## Searching films with (010) faces for a target ionisation energy

This record asks which of 13 films with (010) faces has an ionisation energy of 7.609 eV, to within 0.100 eV. The ionisation energy is calculated for one candidate at a time with PBE in Quantum ESPRESSO 7.5. Previous calculations supply the band gap of each candidate, shown in the table that follows.

\begin{tabular}{lrrr}
\hline
candidate & crystal structure & film & band gap (eV) \\
\hline
YScInN3(010) & Imm2 & 7.1 Å & 1.2 \\
Sc3Al2N5(010) & Immm & 6.6 Å & 0.8 \\
MgV2O6(010) & C2/m & 5.2 Å & 2.5 \\
Zn3Te2S(010) & Cm & 12.6 Å & 1.4 \\
Ge2SiN4(010) & P2\_1/m & 4.6 Å & 0.5 \\
AlGa2As2P(010) & Imm2 & 12.0 Å & 1.0 \\
Al2GaAs2P(010) & Cm & 10.0 Å & 0.9 \\
TaGaO4(010) & Pmc2\_1 & 15.0 Å & 2.9 \\
AlGa2SbPN(010) & – & 7 Å, Sb at the surface & 1.5 \\
Zn4TeSeS2(010) & Cm & 4.0 Å & 2.6 \\
SiSn(010) & Imm2 & 11.1 Å, H-capped & 0.7 \\
Zn2CdSe2S(010) & Cm & 8.1 Å & 1.7 \\
NbBiO4(010) & P2/c & 5.7 Å & 2.9 \\
\hline
\end{tabular}

Earlier work on films with (010) faces suggests that their band gaps and ionisation energies mostly rise together, a larger band gap going with a higher ionisation energy. That guided the selection here. A first calculation for AlGa2As2P(010) returns 5.141 eV. To bring the value up, a candidate with a larger band gap is needed. Zn4TeSeS2(010), whose band gap is 2.6 eV, gives 5.837 eV. Too low. Moving to a larger band gap, the search takes TaGaO4(010), at 2.9 eV, which returns 7.577 eV. That matches 7.609 eV closely enough, so the search stops after three runs.